### Finding the pressure that gives W4Si3Ge5 (Imm2) its wanted maximum zone-centre phonon frequency without LO shift

At which pressure does the maximum zone-centre phonon frequency without LO shift of W4Si3Ge5 (Imm2) reach 370 cm⁻¹, within 3 cm⁻¹? Calculations with PBEsol in the unnamed code answer this. Only the settings 0, 5, 10 and 15 GPa are available for a run, and the search stays within them.

A first run at 0 GPa returns 363 cm⁻¹.

The search starts at the end of the available range, but the value there is too low. As a result, every remaining candidate lies on one side, and 5 GPa comes next. It yields 376 cm⁻¹. The target of 370 cm⁻¹ lies between the results for 0 GPa and 5 GPa, two neighbouring settings, but neither result falls within the tolerance. The closest is 5 GPa, with 376 cm⁻¹. A straight line between the two results reaches the target at about 2.7 GPa.